## Matching a target band gap within a set of crystals of four elements

The task: find, among 12 crystals of four elements, one with a band gap of 2.54 eV, to within 0.20 eV. Each candidate is calculated separately with HSE06 in VASP. The structures used here come from an earlier relaxation with PBEsol.

We already have the mean atomic mass for all candidates. They are listed here.

\begin{tabular}{lrr}
\hline
candidate & structure & mean atomic mass (u) \\
\hline
Hf2TiCrN4 & Pmm2 & 64.1 \\
Rb2Tl2BrCl5 & I4mm & 83.7 \\
ScInCu2O4 & P312 & 43.9 \\
CsCdI2Br & Fmmm & 115.8 \\
Ba2CoWO6 & Fm-3m & 61.3 \\
ZrHfTi2O8 & Amm2 & 41.1 \\
Zn3HgSeS3 & P3m1 & 71.5 \\
MgZnCd2O4 & P3m1 & 47.3 \\
LuScAl2O6 & R3 & 37.0 \\
ZrHfSi2O8 & Imm2 & 37.8 \\
Sc2GeTe2Se2 & P1 & 82.2 \\
AlIn3SbN3 & Pmm2 & 66.9 \\
\hline
\end{tabular}

Among crystals of four elements, earlier results link mean atomic mass and band gap: those with a higher mean atomic mass mostly have a smaller band gap. This helps us pick.

The first candidate is Rb2Tl2BrCl5. Its band gap comes out at 1.41 eV.

Too low. We move to a lower mean atomic mass and pick Zn3HgSeS3, whose mean atomic mass is 71.5 u. This gives 1.98 eV.

A straight line through the last two results reaches the target at a mean atomic mass near 59.5 u. The closest candidate still left is Ba2CoWO6 (61.3 u), which gives 0.00 eV.

Ba2CoWO6 breaks the rule of thumb. Its result moved away from the target. Clearly mean atomic mass is not the only factor. We go on. Since the result is too low, we choose a crystal with a lower mean atomic mass. This is LuScAl2O6, at 37.0 u. Its result is 6.77 eV.

From a straight line through the two most recent points, a mean atomic mass of about 52.2 u is expected to meet the target. Among those left, MgZnCd2O4 (47.3 u) is nearest, and its result is 1.50 eV.

A straight line through the last two results puts the target at a mean atomic mass of about 45.3 u. Of the remaining candidates, ScInCu2O4 comes nearest (43.9 u). It gives 2.60 eV.

The result is within the tolerance of the target. We have found the crystal.